Below, 12 crystals of space group R3m are examined one at a time until one has a formation energy within 0.1000 eV/atom of -1.0321 eV/atom. Each formation energy is calculated with SevenNet-l3i5+D3(BJ) in SevenNet 0.13.0. Earlier calculations provide the volume per atom for all candidates. They are collected here.

| candidate | volume per atom (Å³) |
|---|---|
| K2SI3Br3 | 33.735 |
| BaMgTi2O6 | 12.551 |
| Sn3CO8 | 23.031 |
| MgZnSe2 | 24.293 |
| MoTeS | 20.268 |
| BaTiO3 | 13.139 |
| HgZnTe2 | 31.517 |
| MgZn3CdO5 | 12.912 |
| ScBiO3 | 14.704 |
| In2O3 | 13.759 |
| BiSb3S6 | 23.507 |
| InSbTeSe2 | 26.979 |

We rely on a trend seen in earlier results for crystals of space group R3m. Those with a larger volume per atom mostly have a higher formation energy.

First we calculate BaMgTi2O6, which gives -2.9186 eV/atom. Too low. Moving to a larger volume per atom, the search takes InSbTeSe2, at 26.979 Å³, which returns -0.3257 eV/atom. The last two results, joined by a straight line, suggest a volume per atom of about 23.048 Å³. Among those left, Sn3CO8 (23.031 Å³) is closest. The result is -0.9451 eV/atom. That matches the target of -1.0321 eV/atom, so this crystal is the one sought.